The task is to find, among 10 crystals of space group R-3, a crystal whose band gap is 4.10 eV to within 0.20 eV. I run WC calculations in FLEUR for one candidate after another. For the structures themselves I relied on a prior relaxation with PBEsol. As a guide, here is the known mean atomic mass of each candidate.

| candidate | mean atomic mass (u) |
|---|---|
| SbTe3H | 101.11 |
| ZnMoO3 | 41.87 |
| Cu3BiS3 | 70.83 |
| La2ScAlO6 | 44.58 |
| KSbO3 | 41.77 |
| Li8SnO6 | 18.01 |
| NaSbO3 | 38.55 |
| AlRuBi2O6 | 64.20 |
| ScGaO3 | 32.54 |
| MgSiO3 | 20.08 |

I choose the next candidate using a trend from earlier results: in crystals of space group R-3, a higher mean atomic mass mostly comes with a smaller band gap.

1. First I calculate KSbO3, which gives 2.87 eV.
2. That is too low, so I turn to a crystal with a lower mean atomic mass: ScGaO3, whose mean atomic mass is 32.54 u. It gives 4.15 eV.

This crystal meets the requirement, so no further candidates need to be checked.